We searched for the biaxial strain in the (001) plane that brought the density of WMo3O12 (Pm) to 5.367 g/cm³, to within 0.006 g/cm³, using rVV10 calculations in the unnamed plane-wave code. Only a fixed set of settings was available for the simulations: -2.4, -1.2, 0, +1.2 and +2.4 %.

At -2.4 %, the starting point, the result was 5.385 g/cm³. With the current value too high, the search drew on a basic fact: stretching a crystal usually lowers its density. Following it, the next run was made at 0 % and gave 5.342 g/cm³. A linear estimate from the last two runs put the target near -1.4 %, so the run was made at -1.2 %, the closest setting available. It gave 5.369 g/cm³. The run at -1.2 % gave 5.369 g/cm³, close enough to 5.367 g/cm³, and the search ended after three runs.